### Matching a wanted Fermi velocity within crystals of space group P4/mmm

This section looks for a Fermi velocity of 3.31 ×10⁵ m/s, within 0.10 ×10⁵ m/s, among 10 crystals of space group P4/mmm. We compute the Fermi velocity of each candidate separately, with PBEsol+SOC in FLEUR. The crystal structures had been relaxed with r2SCAN before these calculations. The mean atomic mass of each candidate is already known. The table lists it.

| candidate | mean atomic mass (u) |
|---|---|
| Al3Cu | 36.12 |
| Zr2TiIn | 86.28 |
| Al2SbAs | 62.66 |
| Zr2TiAl | 64.32 |
| TiAg3 | 92.87 |
| Al3Co | 34.97 |
| Zr2TiZn | 73.92 |
| Al2SbP | 51.67 |
| Pt3Ru | 171.58 |
| TiGa3 | 64.26 |

In earlier results for crystals of space group P4/mmm, the mean atomic mass and the Fermi velocity mostly move in opposite directions. A higher mean atomic mass thus points to a lower Fermi velocity. This guides the choice.

1. For TiAg3, the first candidate, the Fermi velocity is 3.77 ×10⁵ m/s.
2. Too high. The next candidate should have a higher mean atomic mass. Pt3Ru, at 171.58 u, gives 3.34 ×10⁵ m/s.

This is the answer. Pt3Ru reaches 3.34 ×10⁵ m/s and meets the target after two runs.